Question: which of 11 crystals of space group Cmm2 reaches a mean nearest-neighbour distance of 2.750 Å, within 0.040 Å? Candidates are taken one by one and calculated with PET-OMat-S in UPET. We already have the mean atomic mass for all candidates, as listed here.

```
candidate    mean atomic mass (u)
TaAg3Te2S2                 102.98
Si5Sn3                      62.07
NbIr2RuO8                   58.87
VIr2RuO8                    55.37
TaIr2RuO8                   66.20
TaW                        182.39
Y3ZnTlAs2P2                 83.14
TaAgW2                     164.12
Nb2MoO8                     37.25
SiGe2SnO8                   35.00
Li3NbTe2S2                  54.13
```

In previous results for crystals of space group Cmm2, the mean nearest-neighbour distance is mostly larger when the mean atomic mass is higher. That trend guides which candidate to try.

1. The search begins with Li3NbTe2S2, whose mean nearest-neighbour distance is 2.451 Å.
2. The value falls short, so the next choice is Y3ZnTlAs2P2, with a higher mean atomic mass of 83.14 u. It comes out at 2.667 Å.
3. Through the last two results a straight line suggests a mean atomic mass near 94.29 u. TaAg3Te2S2, at 102.98 u, is the nearest of the remaining candidates and gives 2.513 Å.
4. For TaAg3Te2S2 the value went the wrong way. This shows that mean atomic mass is only a rough guide, and the search continues. Since the value lies below the target, we take TaAgW2, whose mean atomic mass is higher at 164.12 u. Its result is 2.747 Å.

The result is within the tolerance. This is the crystal we were searching for.